Searching crystals that contain silicon for a given minimum direct gap

The runs below search 14 crystals that contain silicon for one whose minimum direct gap is 5.050 eV, allowing 0.200 eV either way. Each run covers one candidate and uses revTPSS in VASP. Structural relaxation was done beforehand with PBE, and the values here were calculated on those structures. The table below lists the mean atomic mass of each candidate, which was known before the search began.

```
candidate	structure	mean atomic mass (u)
HfSi3O8	Cmmm	32.6
ZrHf2SiO8	Pmm2	50.4
Si3Ge3N8	Pm	29.6
SiO2	Ima2	20.0
CaMgSi2O6	C2/c	21.7
TiSiC2	R3m	25.0
Sc2Si2O7	C2/m	23.5
Si3CO8	Cmmm	18.7
SiGe2Sn3N8	Pm	45.8
TaInSi2O8	I-4m2	40.0
Li2In2SiGe3O12	P1	34.1
SiGe	Cm	50.4
Si3Ge	Cmcm	39.2
Li2Al2SiGe3O12	P1	25.3
```

Within crystals that contain silicon, previous results show an opposite trend between the two properties: as the mean atomic mass increases, the minimum direct gap mostly decreases. The next candidate is chosen with this in mind.

First, ZrHf2SiO8 is calculated. Its minimum direct gap is 1.805 eV. The last result is too low, so a crystal with a lower mean atomic mass is next: Si3Ge3N8, whose mean atomic mass is 29.6 u. It gives 3.215 eV. That is below the target. The next candidate therefore has a lower mean atomic mass: SiO2, at 20.0 u, which gives 6.194 eV. By a linear estimate from the last two results, the target corresponds to a mean atomic mass near 23.7 u. The closest remaining candidate is Sc2Si2O7 (23.5 u), which yields 4.707 eV. Drawing a straight line through the last two points gives a mean atomic mass of roughly 22.7 u for the target, and the nearest remaining candidate, CaMgSi2O6 (21.7 u), yields 5.047 eV. It matches the target of 5.050 eV, so the search ends here.